Among 11 phosphorus-doped crystals, we want the one whose substitution energy lies within 0.20 eV of 3.49 eV. We calculate the substitution energy for one candidate at a time with r2SCAN, using VASP. For each candidate we already have the change in volume per atom from previous calculations, as listed here:

| candidate | crystal structure | defect | change in volume (%) |
|---|---|---|---|
| TiTaC2 | R-3m | P-doped, cell of 28 atoms | 3.34 |
| BaNa2S2 | P-3m1 | P-doped, cell of 30 atoms | 0.98 |
| Ta4N5 | I4/m | P-doped, cell of 36 atoms | 2.88 |
| GeSnTeS | R3m | P-doped, cell of 28 atoms | −2.10 |
| BaRh2As2 | I4/mmm | P-doped, cell of 25 atoms | −0.76 |
| HgS | zinc blende | P-doped, cell of 32 atoms | −0.37 |
| Si4Ge3Sn | P3m1 | P-doped, cell of 32 atoms | −0.71 |
| AlSb | zinc blende | P-doped, cell of 32 atoms | −2.26 |
| Ti3SiC2 | P6_3/mmc | P-doped, cell of 48 atoms | 1.89 |
| WB2 | P6_3/mmc | P-doped, cell of 48 atoms | 1.82 |
| Mg5ZnO6 | C2/m | P-doped, cell of 24 atoms | 8.61 |

In earlier results for phosphorus-doped crystals, candidates with a larger change in volume per atom mostly showed a higher substitution energy. That trend guides the selection here.

1. Run 1: P-doped BaRh2As2, giving −0.40 eV.
2. The result falls short, so we pick P-doped Ta4N5, with a larger change in volume per atom of 2.88 %. Its result is 3.45 eV.

That meets the requirement, and this crystal is the one the search was after. The search took two runs.